In this exercise, the minimum direct gap of 12 crystals of space group P6_3mc is calculated one at a time with PBEsol in GPAW 26.7.0 until one comes within 0.20 eV of 3.21 eV. The crystal structures were relaxed beforehand with PBE, a different method from the one used for these values.

The mean atomic mass of each candidate is already known and is listed below:

| candidate | mean atomic mass (u) |
|---|---|
| TiSiO4 | 23 |
| ZnCdTe2 | 108 |
| HfSiO4 | 45 |
| MgHgSe2 | 96 |
| HfSi2C3 | 45 |
| SrIn2SbP | 94 |
| ZrSiO4 | 31 |
| SiGeO4 | 27 |
| MgZnSe2 | 62 |
| SnSiO4 | 35 |
| GaPb3PO7 | 70 |
| Ba3GaPO7 | 52 |

In earlier results for crystals of space group P6_3mc, crystals with a higher mean atomic mass mostly show a smaller minimum direct gap. That is the rule used here to select candidates.

Starting with HfSiO4, the result is 4.90 eV. That is too high, so the next candidate should have a higher mean atomic mass: GaPb3PO7, with 70 u. It gives 2.47 eV. Taking a straight line through the last two points, the target falls at a mean atomic mass of about 62 u. Nearest among the rest is MgZnSe2 at 62 u, giving 1.43 eV. Contrary to the rule of thumb, the result for MgZnSe2 lies further from the target, which shows that mean atomic mass is not all that matters. We carry on. Since the result is too low, we pick a crystal with a lower mean atomic mass, namely Ba3GaPO7 (52 u), and get 3.27 eV. Here the search ends, since this is the crystal we wanted.